This workflow looks for the share of N replaced by S that brings the lattice parameter c of Zr2HfTi3N6 (Cm) to 6.488 Å, allowing a deviation of 0.010 Å, and answers the question with PET-MAD-S 1.6 calculations in UPET 0.3.1. Calculations are limited to a fixed set of settings, namely 0, 4.17, 8.33 and 16.67 %.

At 8.33 %, the starting point, the result is 6.351 Å. As the result is too low and the direction of change is not yet known, the workflow tries 4.17 % next and obtains 6.303 Å. Following a straight line through the previous two runs, the target should lie near 20.2 %. The nearest setting that can be used is 16.67 %, and it yields 6.482 Å. This result lies within the tolerance around the target of 6.488 Å, so the search stops here after three runs.